Among 14 crystals of space group Imma that contain oxygen, we look for one with a density within 0.20 g/cm³ of 7.84 g/cm³. Calculations with PBEsol in VASP are run for one candidate at a time. Below, each candidate is listed with its mean atomic mass, which is known beforehand.

```
candidate,mean atomic mass (u)
MgScGaO4,29.00
Ca3SiO,32.86
Mg2ZrO4,29.12
RuPbO3,71.25
Mg2HfO4,41.59
LaYHf2O7,63.34
MgTiO3,24.03
MgZnO2,30.42
SnSO,55.59
CrWO6,41.48
SiO2,20.03
Zn3SiO,48.04
ZnCoSiO4,30.91
CdNiO4,39.18
```

Earlier results for crystals of space group Imma that contain oxygen show that those with a higher mean atomic mass mostly have a higher density. This guides the choice. First, MgZnO2 is calculated. The result is 5.29 g/cm³. The result is below the target. We therefore turn to a crystal with a higher mean atomic mass, namely Zn3SiO (48.04 u), and obtain 5.48 g/cm³. This is too low, so the next candidate should have a higher mean atomic mass: RuPbO3, with 71.25 u. It gives 9.80 g/cm³. From a straight line through the two latest results, we expect the target near a mean atomic mass of 60.72 u. The nearest remaining candidate is LaYHf2O7, with 63.34 u, which gives 7.90 g/cm³. LaYHf2O7 meets the target with 7.90 g/cm³, after four runs.